**The mean nearest-neighbour distance of crystals of two elements: a targeted screening**

The task is to find, among 9 crystals of two elements, a crystal with a mean nearest-neighbour distance of 2.13 Å to within 0.04 Å. Each candidate is calculated in turn with PBEsol in Quantum ESPRESSO 7.5.

Each candidate's mean atomic mass, already known, appears in the table below.

```
candidate,structure,mean atomic mass (u)
CO2,P6_222,14.7
TlBi,R-3m,206.7
TlH3,ReO3 type,51.9
MoN,P6_3mc,55.0
Mn5Si3,P6_3/mcm,44.9
ScAg4,I4/m,95.3
Al3W2,I4/mmm,89.7
GeSn,Pmma,95.7
TaMo,R-3m,138.4
```

Among crystals of two elements, a higher mean atomic mass has mostly gone with a larger mean nearest-neighbour distance in earlier results, which helped direct the search.

Starting with TlBi, the calculated mean nearest-neighbour distance is 3.47 Å. This is too high, so a crystal with a lower mean atomic mass comes next: Al3W2, whose mean atomic mass is 89.7 u. It gives 2.65 Å. Following a linear estimate of about 15.5 u for the mean atomic mass, we choose CO2, the closest remaining candidate at 14.7 u, and obtain 1.39 Å. A straight line through the last two results puts the target at a mean atomic mass of about 58.7 u. Of the remaining candidates, MoN comes closest (55.0 u), and it gives 2.13 Å. Since this result lies within the tolerance, the crystal is the one sought, and no further candidates were needed.